# Finding the strain along [0001] under uniaxial stress that gives WC (WC type) a chosen c-axis Drude plasma energy

The goal is to find the strain along [0001] under uniaxial stress that gives WC (WC type) a c-axis Drude plasma energy of 3.6 eV, within 0.1 eV. Calculations with PBEsol in VASP are used for this. The set of possible settings is -2.4, -1.2, 0, +1.2 and +2.4 %, and no others can be run.

At 0 %, the first run gives 3.2 eV. The first result is too low. It is not yet clear which way to go. To find out, a run at +1.2 % follows. It gives 3.4 eV. Following a straight line through the last two points, the target lies near +2.4 %. The next run is therefore at +2.4 %. It gives 3.6 eV. This is within the tolerance. The search is complete.